The search covers 12 crystals of space group I-4, with the goal of an elastic constant C12 of -36.40 GPa within 4.00 GPa. One candidate at a time is calculated with r2SCAN, run in the unnamed plane-wave code. For each candidate, the formation energy has been computed before. The following table lists these values.

```
candidate   formation energy (eV/atom)
GeSn5N8                         0.1918
ScSbO4                         -2.1921
MgGa2Te4                       -0.5990
Ga2CdS4                        -0.8685
BeSeO4                         -1.4292
ZnAlGaSe4                      -0.8803
BPO4                           -2.4808
Zn2SiSnP4                      -0.3298
Mg2SiSnN4                      -0.8864
Li2CdSiSe4                     -0.9671
Ga2CdO4                        -1.7898
AlGaAg2S4                      -0.7929
```

Among crystals of space group I-4, a higher formation energy has mostly gone together with a higher elastic constant C12 in earlier results, and the search uses this as a guide. The first calculation, for Ga2CdO4, yields an elastic constant C12 of 87.42 GPa. As the result exceeds the target, we turn to a crystal with a lower formation energy, namely BPO4 (-2.4808 eV/atom), which yields -38.87 GPa. This is the crystal the search was looking for, so no further candidates need to be checked.